This section describes a search for the biaxial strain in the (100) plane that brings the volume per atom of ScNbH2 (Pmmm) to 12.071 Å³, with a tolerance of 0.040 Å³. All runs use PBE in GPAW 26.7.0. The available settings are limited to 0, +1.2, +2.4 and +3.6 %, and no runs are possible at other values.

A first calculation at 0 % yields 11.570 Å³. The value obtained so far is too low. Since stretching a crystal usually gives it more volume, the next run is made with +1.2 %, which gives 11.774 Å³. A straight line through the last two runs reaches the target at about +2.9 %. The nearest available setting, +2.4 %, is used next and gives 11.985 Å³. Moving on in the same direction, a run at +3.6 % is made, giving 12.201 Å³. The target of 12.071 Å³ is bracketed by the results for +2.4 % and +3.6 %, two adjacent settings, and no further setting can be tried. Since neither result is within the tolerance, the search is ended without a match. The closest result, 11.985 Å³, belongs to +2.4 %. Interpolating linearly gives about +2.9 % for the target.

A complete record of the runs is given in the following table, ordered as they were performed.

```
strain (%)  volume per atom (Å³)
0                         11.570
1.2                       11.774
2.4                       11.985
3.6                       12.201
```